We want to find the biaxial strain in the (0001) plane at which MgGeO3 (R32) has a density of 4.80 g/cm³, give or take 0.02 g/cm³. To do so, we run calculations with PBEsol in VASP 6.6.1. Only the following settings can be computed: -2.4, -1.2, 0, +1.2 and +2.4 %.

A first calculation at 0 % yields 4.97 g/cm³. The value so far is too high. Since stretching a crystal usually lowers its density, the next setting to try is +1.2 %, on the side this points to. It gives 4.88 g/cm³. Drawing a straight line through the two most recent results points to about +2.3 %. We take the closest setting, +2.4 %, and get 4.80 g/cm³. With this, the target of 4.80 g/cm³ is met within the tolerance, and no further runs are needed.